This section seeks the biaxial strain in the (001) plane for which Ga2PN (P4/mmm) attains a density of states near the Fermi level of 0.358 states/eV per atom, allowing a deviation of 0.007 states/eV per atom. The density of states near the Fermi level is calculated with LAK using VASP 6.6.1. Runs were possible at -2.4, -1.2, 0, +1.2 and +2.4 % only, and the discussion below is confined to these settings.

The search begins at 0 %, where the result is 0.399 states/eV per atom. The result is too high. Since one run alone does not indicate the direction in which to proceed, a further calculation follows at +1.2 %, which yields 0.430 states/eV per atom. A linear estimate based on the last two runs places the target near -1.6 %. The closest setting that can be used is -1.2 %, and there the result is 0.360 states/eV per atom. This is sufficiently close to the target value of 0.358 states/eV per atom, and the search ends here.